Here the question is which of 10 crystals of space group Cm reaches a formation energy of 0.46 eV/atom within 0.06 eV/atom, answered by calculating one candidate at a time with PBEsol in VASP 6.6.1. The volume per atom of each candidate, known from earlier calculations, is listed in the following table.

```
candidate      volume per atom (Å³)
Al5As3P2                      21.90
Si5Ge3                        20.95
Si10GeC                       18.45
Hf4TeSe2S5                    23.75
Ga3In3SbAs2P3                 24.96
Ga2AsP                        21.32
Al7GaN8                       10.57
Ti2TaN3                        9.93
NiPd6PtSi4Ge4                 14.93
Si7Pb9                        30.74
```

For crystals of space group Cm, earlier results indicate that the formation energy is mostly higher where the volume per atom is larger. This relation was used to choose candidates.

Calculation starts with Ga2AsP, which gives −0.34 eV/atom.

Since the value falls short, a candidate with a larger volume per atom comes next. That is Si7Pb9 (30.74 Å³), which gives 0.44 eV/atom.

This matches 0.46 eV/atom within the tolerance, and the search ends with this crystal.